At what biaxial strain in the (001) plane does the mean nearest-neighbour distance of Nb4AsP3 (Pmm2) come to 2.5389 Å, within 0.0020 Å? Calculations with r2SCAN in VASP 6.6.1 will settle this. It is worth stating the constraint explicitly: the only settings available for runs are -2, -1, 0, +1 and +2 %.

Starting at 0 %, we find 2.5472 Å.

The value so far is too high. Since stretching a crystal usually moves its atoms apart, the next setting should lie on the side this indicates, and so we take −1 %, which gives 2.5399 Å. With this the target of 2.5389 Å is reached within the tolerance, and the search ends after two runs.